We want the biaxial strain in the (001) plane at which Pt3IrSi4 (Pm) has an in-plane stress of 6.98 GPa, give or take 0.90 GPa. The runs below use MACE-MPA-0 in MACE 0.3.16. You can't pick an arbitrary value here. Runs are possible only at -3, -1.5, +1.5 and +3 %.

The run at +1.5 % is the starting point, and it yields 3.99 GPa. The value so far is too low. Since more stretching needs more tensile stress, the next setting to try is +3 %, and that gives 7.07 GPa. That is within the tolerance, so the search stops here. An interpolation between the runs puts exactly 6.98 GPa near +2.96 %.